## Finding the share of Hf replaced by Nb at which HfTe2 (CdI2 type) reached the density of states near the Fermi level we wanted

What we set out to find was the share of Hf replaced by Nb that brought the density of states near the Fermi level of HfTe2 (CdI2 type) to 0.602 states/eV per atom within 0.003 states/eV per atom, using LDA calculations in Quantum ESPRESSO. The geometries came from an earlier relaxation with r2SCAN+D3(BJ). Only the settings 0, 33.3, 66.7 and 100 % are admissible for the calculations.

At 33.3 %, the starting point, the calculation gave 0.543 states/eV per atom. That was too low, and from one run we could not tell which way to move, so we ran a second one at 0 %. It gave 0.294 states/eV per atom. We had gone in the wrong direction, so we turned around and ran at 100 %, which gave 0.612 states/eV per atom. Between 33.3 % and 100 % the result crossed the target, so 66.7 % came next. That run gave 0.596 states/eV per atom. So the search ended without a setting that hit 0.602 states/eV per atom. The results for 66.7 % and 100 % sat on either side of it, and no setting lay between those two. Neither was within the tolerance. The nearer was 66.7 %, giving 0.596 states/eV per atom. By linear interpolation the target would have been reached at about 79 %.